The goal is the strain along [11-20] under uniaxial stress that brings the volume per atom of Si2GeSn (P3m1) to 24.40 Å³, with a tolerance of 0.02 Å³. The runs use r2SCAN in the unnamed code. We can run calculations only at 0, +0.75, +1.5 and +2.25 %.

The first run, at 0 %, gives 24.24 Å³. Because stretching a crystal usually gives it more volume, a result that is too low points to +0.75 % as the next setting. That run gives 24.35 Å³.

We keep the direction and extend the step to +1.5 %. The result is 24.47 Å³. The target of 24.40 Å³ lies between the results for +0.75 % and +1.5 %, which are neighbouring settings, but neither result falls within the tolerance. The closest is +0.75 %, with 24.35 Å³. A straight line between the two results reaches the target at about +1.06 %.

All runs described above appear in the table below, in the order in which they ran.

| strain (%) | volume per atom (Å³) |
|---|---|
| 0 | 24.24 |
| 0.75 | 24.35 |
| 1.5 | 24.47 |